The aim is to set the strain along [100] under uniaxial stress so that GeSnSe2 (Pmc2_1) reaches a volume per atom of 26.762 Å³, to within 0.008 Å³. Calculations with rVV10 in the unnamed plane-wave code are used for this. Bear in mind that the runs are limited to -4.5, -3, -1.5 and 0 %.

A first calculation at 0 % gives 26.931 Å³. The result so far is too high. Physics gives a guide here: stretching a crystal usually gives it more volume. Following it, we choose -1.5 % and obtain 26.867 Å³. A linear estimate from the last two points puts the target near -4.0 %. We run at -4.5 %, the closest setting on offer, and get 26.765 Å³. The target is met, so the search finishes.